Calculations with LDA in the unnamed plane-wave code are used to locate the isotropic strain at which the pressure of ZnSe (zinc blende) equals -4.40 GPa to within 0.30 GPa. Runs are available only at -3, -2, -1, -0.5, +0.5, +1, +1.5, +2, +2.5 and +3 %.

We begin at +2 % and obtain -3.72 GPa. Because compressing the lattice raises the pressure, a value that is too high calls for a move toward +3 %. That run gives -5.20 GPa.

A straight line through the last two runs reaches the target at about +2.46 %. The nearest available setting, +2.5 %, gives -4.49 GPa. The result matches the target of -4.40 GPa within the tolerance, so the search stops after three runs.

The table below lists all runs described above in the order in which they were made.

| strain (%) | pressure (GPa) |
|---|---|
| 2 | -3.72 |
| 3 | -5.20 |
| 2.5 | -4.49 |